**Which of the crystals of space group I-4m2 has the wanted mean nearest-neighbour distance**

We search among 12 crystals of space group I-4m2 for one with a mean nearest-neighbour distance of 2.1921 Å within 0.0300 Å, computing one candidate after the other with PET-OMAD-S in UPET.

The candidates and their known mean atomic masses:

\begin{tabular}{lr}
\hline
candidate & mean atomic mass (u) \\
\hline
Cd3Hg2Se5 & 113.3 \\
AlGa2N3 & 34.7 \\
Ga2GeTe4 & 103.2 \\
RbInH4 & 34.1 \\
Hg5Se2S3 & 125.7 \\
Mg2ZnTe3 & 82.8 \\
Be2CdS3 & 37.8 \\
Al2GaAs2P & 50.8 \\
In5Sb3As2 & 108.9 \\
Ti3Pt3SiGe2 & 100.2 \\
ZnCd2Se3 & 87.9 \\
VWC & 82.3 \\
\hline
\end{tabular}

Earlier results for crystals of space group I-4m2 show that those with a higher mean atomic mass mostly have a larger mean nearest-neighbour distance. We use this to guide the choice.

The first candidate is Hg5Se2S3, and its mean nearest-neighbour distance comes out as 2.5788 Å. Too high, so we turn to a lower mean atomic mass and pick Mg2ZnTe3 (82.8 u). The result is 2.7156 Å. The result for Mg2ZnTe3 moves away from the target, against the rule of thumb, so the mean atomic mass is not all that counts. The search continues. We need a lower mean atomic mass and take RbInH4, with 34.1 u. It returns 1.9689 Å. Fitting a straight line to the last two results places the target at a mean atomic mass of about 48.7 u. Al2GaAs2P, at 50.8 u, is the closest of those left, and its result is 2.4166 Å. A straight line through the last two results places the target at a mean atomic mass of about 42.4 u. Among the remaining candidates, Be2CdS3 comes nearest, with 37.8 u, and gives 2.1810 Å. That matches the target 2.1921 Å within the tolerance, and the search stops at this crystal after five runs.